# Crystals that contain lead and their band gaps: finding the one we needed

We had 11 crystals that contain lead and wanted one with a band gap of 3.718 eV, give or take 0.100 eV. Each candidate took its own PBEsol calculation in SIESTA, one after the other. The geometries came from an earlier relaxation with r2SCAN. We already had the mean atomic mass for each candidate, as the table below shows.

| candidate | structure | mean atomic mass (u) |
|---|---|---|
| Hg2Pb4SeS5 | P3m1 | 122 |
| Li2GePbS4 | I-42m | 53 |
| Ge4PbO9 | C2 | 46 |
| Nb6SnPb | Pm-3 | 110 |
| TiSnPb2O6 | P4/mmm | 68 |
| SiGe3SnPb2C | Amm2 | 99 |
| CsRb3Pb4Br12 | Pm | 109 |
| ZrHfPb2O6 | Imm2 | 78 |
| Ta4V6SiPb | P-3m1 | 105 |
| Zn2SnPbSb2As2 | C2 | 106 |
| Ge3SnPb3C | Amm2 | 121 |

For crystals that contain lead, earlier results suggested that when the mean atomic mass was higher, the band gap was mostly smaller. That steered the choice.

1. The first candidate was Ta4V6SiPb, and its band gap came out as 0.000 eV.
2. That was too low, so the next crystal had a lower mean atomic mass. It was Ge4PbO9, with 46 u, and it gave 3.675 eV.

That matched 3.718 eV, which made this the crystal we had been after.